Among 10 crystals of space group I-4m2 that contain selenium, we seek a maximum zone-centre phonon frequency without LO shift of 177 cm⁻¹, within 7 cm⁻¹. Each trial is one PBEsol calculation in VASP.

From earlier calculations, the candidates have the following values of volume per atom.

| candidate | volume per atom (Å³) |
|---|---|
| Mg3Se2S | 24.9 |
| Zn3TeSe2 | 24.2 |
| Cd5Te3Se2 | 31.7 |
| Hg2PbSeS2 | 29.6 |
| Zn2BeSeS2 | 18.4 |
| Hg5Te3Se2 | 32.3 |
| Cd2PbSe3 | 31.5 |
| Mg3TeSe2 | 28.4 |
| Zn2HgTe2Se | 28.1 |
| Zn3Hg2SeS4 | 22.2 |

Earlier results for crystals of space group I-4m2 that contain selenium show that a larger volume per atom mostly goes with a lower maximum zone-centre phonon frequency without LO shift. This guides the choice.

Candidate 1 is Zn3Hg2SeS4, which gives 308 cm⁻¹.

To bring the value down, we choose a larger volume per atom. Zn2HgTe2Se has 28.1 Å³ and gives 191 cm⁻¹.

The last two results, on a straight line, meet the target at a volume per atom of about 28.8 Å³. Nearest among those left: Mg3TeSe2, 28.4 Å³, giving 306 cm⁻¹.

With Mg3TeSe2, the result departs from the target despite the rule of thumb. Volume per atom is therefore not everything, and we proceed. Since the value is too high, Hg5Te3Se2 follows, its volume per atom being larger at 32.3 Å³. It yields 154 cm⁻¹.

A straight line through the last two results puts the target at a volume per atom of about 31.7 Å³. Of the crystals left, Cd5Te3Se2 comes nearest (31.7 Å³), and it gives 179 cm⁻¹.

This crystal meets the tolerance and ends the search.